**The biaxial strain in the (001) plane that gives TiTaVC3 (I4mm) a chosen volume per atom**

At which biaxial strain in the (001) plane does the volume per atom of TiTaVC3 (I4mm) reach 9.69 Å³? A deviation of 0.03 Å³ is allowed. The runs use PBEsol in VASP. The settings at which a calculation may be performed are restricted to -1.6, -0.8, 0, +0.8 and +1.6 %.

The first result is 9.96 Å³. It comes from the run at 0 %. So far the result was too high. It is known that stretching a crystal usually gives it more volume. That pointed to -0.8 % as the next setting. The run gave 9.83 Å³.

The last two runs give a straight line. That line hits the target at roughly -1.66 %. So the next run is at -1.6 %. It yields 9.70 Å³. This is within the tolerance. The search ends here.